## On the biaxial strain in the (001) plane at which Al4CoNi3 (Im-3m) attains a prescribed in-plane stress

We seek the biaxial strain in the (001) plane at which Al4CoNi3 (Im-3m) attains an in-plane stress of 0.61 GPa, within 0.07 GPa, using MEAM calculations in LAMMPS. Calculations are, however, available only at -1, -0.5, +0.5 and +1 %, so the answer must be drawn from these settings alone.

Starting at -1 %, one obtains 0.77 GPa. +0.5 % is taken next, because the first run, made at the outermost setting, returned a value that was too high and so left only one direction open. The value at +0.5 % is -0.56 GPa. Since -1 % and +0.5 % bracket the target, -0.5 %, lying between them, is tried next and yields 0.40 GPa. Thus no available setting reproduces the target of 0.61 GPa to within the tolerance. It lies between the values obtained for the adjacent settings -1 % and -0.5 %. The closer is -1 %, with 0.77 GPa, and interpolating in a straight line between the two gives about -0.78 %.